Finding a target mean nearest-neighbour distance for Ti3WC4 (R-3m) by varying the biaxial strain in the (0001) plane

Here we search for the biaxial strain in the (0001) plane that gives Ti3WC4 (R-3m) a mean nearest-neighbour distance of 2.159 Å, with a tolerance of 0.002 Å, by running PBEsol calculations in VASP. Runs are available at -2, -1, 0, +1 and +2 % and at no other settings.

To begin, we try 0 %. The result is 2.148 Å. A value that is too low can be corrected with some basic physics: stretching a crystal usually moves its atoms apart. So we move to +1 %. This gives 2.158 Å. This is within the tolerance of the target, so the search ends here after two runs.